At which biaxial strain in the plane normal to [001] does the pressure of BN (P6_3/mmc) come to -15.6 GPa, within 0.8 GPa? I tried to answer this with PBEsol calculations in the unnamed plane-wave code. I could only run the calculations at +0.6, +1.2, +1.8, +2.4 and +3 %, so the answer has to come from those settings.

At +1.8 %, the result is -12.4 GPa. So far the value was too high. It is well established that stretching a crystal lowers the pressure in it, so the next setting to try was +2.4 %, and it gave -16.1 GPa. This is within the tolerance, so the search is over. By interpolation between the runs, -15.6 GPa itself lies at about +2.319 %.